Among 10 crystals of space group P3m1, the task is to find a crystal whose density of states near the Fermi level is 0.165 states/eV per atom to within 0.020 states/eV per atom. The density of states near the Fermi level is calculated with vdW-DF-C09, in SIESTA, candidate by candidate. Each structure had first been relaxed with PBE. Each candidate's mean atomic mass is known in advance:

```
candidate    mean atomic mass (u)
TiCu                        55.71
CoNi2Pt3Si3                 93.98
Nb2CN                       52.96
AlWN2                       59.71
CoNiRuSi6                   43.02
AlCu                        45.26
CoNi2Ir3Si3                 93.03
GaCu                        66.63
MoSi3C4                     28.53
Zr3CoNi2Si3                 59.36
```

The choice is guided by earlier results for crystals of space group P3m1: where the mean atomic mass is higher, the density of states near the Fermi level is mostly higher too.

The first candidate is Nb2CN, with a density of states near the Fermi level of 0.697 states/eV per atom.

That is too high. The next candidate has a lower mean atomic mass: CoNiRuSi6 (43.02 u), which gives 0.383 states/eV per atom.

The straight line through the two latest results meets the target at a mean atomic mass near 36.12 u. The next candidate, MoSi3C4 (28.53 u), returns 0.170 states/eV per atom.

That matches the target of 0.165 states/eV per atom within the tolerance, so this is the crystal looked for, found after three runs.